Tuning the minimum direct gap of In4Se3S (P3m1) by biaxial strain in the (0001) plane

This search concerned the biaxial strain in the (0001) plane needed for In4Se3S (P3m1) to reach a minimum direct gap of 0.26 eV, within 0.03 eV. The minimum direct gap was calculated with PBE+D3, using CP2K 2026.2. The structures used here had previously been relaxed with PBE+D3(BJ). Runs could be performed only at -2, -1, 0 and +1 %.

The first value obtained, at 0 %, was 0.43 eV.

Too high a value had been obtained, and with only one run the direction was unclear. At -2 %, the second run gave 0.78 eV.

A straight line through the last two runs reached the target at about +1.0 %. The nearest available setting was +1 %, which gave 0.27 eV.

This met the target within the tolerance, which concluded the search.